## Searching crystals with the rock-salt structure for a wanted Debye temperature

Which of 11 crystals with the rock-salt structure has a Debye temperature of 245.0 K, within 20.0 K? We calculate the Debye temperature for one candidate at a time, with PBEsol in VASP 6.6.1.

We start from the mean nearest-neighbour distance values of the candidates, which come from earlier calculations:

```json
[
  {"candidate": "SnC", "mean nearest-neighbour distance (Å)": 2.3720},
  {"candidate": "ScC", "mean nearest-neighbour distance (Å)": 2.3192},
  {"candidate": "HfC", "mean nearest-neighbour distance (Å)": 2.3025},
  {"candidate": "NaBr", "mean nearest-neighbour distance (Å)": 2.9577},
  {"candidate": "ZrB", "mean nearest-neighbour distance (Å)": 2.4321},
  {"candidate": "ZrN", "mean nearest-neighbour distance (Å)": 2.2772},
  {"candidate": "NiS", "mean nearest-neighbour distance (Å)": 2.3275},
  {"candidate": "NbGe", "mean nearest-neighbour distance (Å)": 2.5995},
  {"candidate": "ZrSi", "mean nearest-neighbour distance (Å)": 2.6721},
  {"candidate": "CrC", "mean nearest-neighbour distance (Å)": 2.0187},
  {"candidate": "GdBi", "mean nearest-neighbour distance (Å)": 3.1469}
]
```

Earlier results for crystals with the rock-salt structure show that those with a larger mean nearest-neighbour distance mostly have a lower Debye temperature. We use this to guide the choice.

First comes ZrB: 523.5 K. To come down, we choose NaBr, whose mean nearest-neighbour distance is larger, at 2.9577 Å. Its result is 217.8 K. This lies below the target. A crystal with a smaller mean nearest-neighbour distance comes next, namely ZrSi (2.6721 Å), and the result is 379.8 K. Here the search finds nothing. Going by the results and by the rule that guided the search, the mean nearest-neighbour distance of the wanted crystal should lie between 2.6721 Å and 2.9577 Å. No untried candidate has a mean nearest-neighbour distance in that range. Of all results, the one for NaBr came closest, at 217.8 K.